The question is which of 9 crystals of space group P4/mmm has a density of 15.662 g/cm³, to within 0.100 g/cm³. We answer it with MACE-MPA-0 calculations in MACE, one candidate at a time. The table below lists the mean atomic mass of each candidate, which is known beforehand.

| candidate | mean atomic mass (u) |
|---|---|
| Sr2ZrSnO6 | 48 |
| KLaHf2O6 | 63 |
| Mn6PtRuN2 | 65 |
| Ce2AlRuO6 | 50 |
| MnNi6Pt | 75 |
| Zr3HfN4 | 64 |
| CoNi2Pt3 | 127 |
| MgCuPb2O4 | 71 |
| WMoSi4 | 65 |

The choice follows a trend from earlier results for crystals of space group P4/mmm: those with a higher mean atomic mass mostly show a higher density.

We start with Zr3HfN4, whose density comes out at 8.719 g/cm³. Since the result is too low, the next candidate has a higher mean atomic mass. For MnNi6Pt (75 u), we obtain 10.578 g/cm³. This is too low, so we turn to a crystal with a higher mean atomic mass: CoNi2Pt3, with 127 u, gives 15.668 g/cm³. With this result, the search finds the crystal that matches the target of 15.662 g/cm³.